We ask at which pressure the density of Ta3NbRu4 (Pmmm) reaches 14.02 g/cm³, within 0.02 g/cm³, and answer this with calculations using PBEsol in Quantum ESPRESSO. Runs are available at 0, 1.5, 3 and 6 GPa and at no other settings.

Starting at 0 GPa, we find 13.91 g/cm³. The search now has a value that is too low. Because pressure raises the density, it turns to 1.5 GPa, and this run produces 13.99 g/cm³. The last step goes the right way but not far enough, so the next run moves further, to 3 GPa, and gives 14.07 g/cm³. The search ends without a match. Settings 1.5 GPa and 3 GPa bracket the target of 14.02 g/cm³, yet both miss it by more than the tolerance. The nearer result belongs to 1.5 GPa, at 13.99 g/cm³, and a straight line through the two results crosses the target at about 2.1 GPa.